**Finding the right biaxial strain in the (110) plane for a chosen median optical transition energy in GaCuSe2 (I-42d)**

For GaCuSe2 (I-42d), the aim is a median optical transition energy of 5.866 eV, within 0.010 eV. The question is what biaxial strain in the (110) plane gets there, and HSE06 calculations in VASP answer it. Here the choice is restricted: a run can be set up at -1.6, -0.8, 0, +0.8 and +1.6 %, but nowhere else.

The search opens at 0 %, with a result of 5.894 eV. This lies above the target. A second run at -1.6 % is needed to find the direction, and it gives 5.994 eV.

Drawing a straight line through the last two results points to roughly +0.45 %. The closest setting on offer, +0.8 %, yields 5.826 eV. The search ends without a match. The settings 0 % and +0.8 % are neighbours, and the target of 5.866 eV lies between their results, yet neither comes within the tolerance. The closer of the two is 0 %, with 5.894 eV, and a straight line between the two results reaches the target at about +0.33 %.